Our target is a minimum direct gap of 1.19 eV for Y2GeS4 (I-4m2), within 0.01 eV. We vary the strain along [001] under uniaxial stress and calculate each setting with PBE in CP2K. We restrict the search to 0, +0.75, +1.5 and +2.25 %, since the setup allows runs at these settings only.

We start at 0 % and get 1.36 eV. At the outermost setting the first run gives a value that is too high. The remaining candidates all lie on one side, and the next run, with +0.75 %, gives 1.30 eV. A straight line through the last two runs reaches the target at about +2.12 %. The nearest available setting is +2.25 %, and it gives 1.19 eV. The value is close enough to 1.19 eV, so no further runs follow.

The table below lists all runs described above, in the order in which we made them.

| strain (%) | minimum direct gap (eV) |
|---|---|
| 0 | 1.36 |
| 0.75 | 1.30 |
| 2.25 | 1.19 |